Finding the strain along [0001] under uniaxial stress at which AlIn2P3 (P3m1) reaches a target uniaxial stress

At which strain along [0001] under uniaxial stress does the uniaxial stress of AlIn2P3 (P3m1) come to 0.9 GPa, within 0.2 GPa? This is determined with PBE in SIESTA. Computations were restricted to -1.6, -0.8, +0.8 and +1.6 %.

We start at +1.6 %, which gives 1.8 GPa. As more stretching needs more tensile stress and the result so far is too high, the search moves to +0.8 %, giving 0.9 GPa. This is within tolerance of the target, and the search ends.